Finding the biaxial strain in the (0001) plane that gives HfSiC2 (P6_3mc) a chosen density

Our task is to find the biaxial strain in the (0001) plane for which the density of HfSiC2 (P6_3mc) comes to 7.43 g/cm³, allowing a deviation of 0.01 g/cm³. The calculations are done with SevenNet-0 in SevenNet 0.13.0. Only a fixed set of settings is available for the runs, namely -1.6, -0.8, 0, +0.8 and +1.6 %.

The first run, at 0 %, gives 7.47 g/cm³. The result so far is too high. Since stretching a crystal usually lowers its density, the next setting should lie on the side that corrects this, so we ran +0.8 %, which gave 7.43 g/cm³. The value is within the tolerance, which completes the search after two runs.